I look for the pressure at which the volume per atom of LaFeAsO (P4/nmm) comes to 16.191 Å³, within 0.040 Å³, using PBEsol in VASP. Runs were possible only at 0, 1.5, 3 and 6 GPa, so the answer is limited to these settings.

The first run, at 0 GPa, gives 16.680 Å³.

Because pressure lowers the volume per atom and the current value is too high, the next setting to try is 3 GPa. It gives 16.213 Å³.

That is close enough to the target of 16.191 Å³, and the search ends here.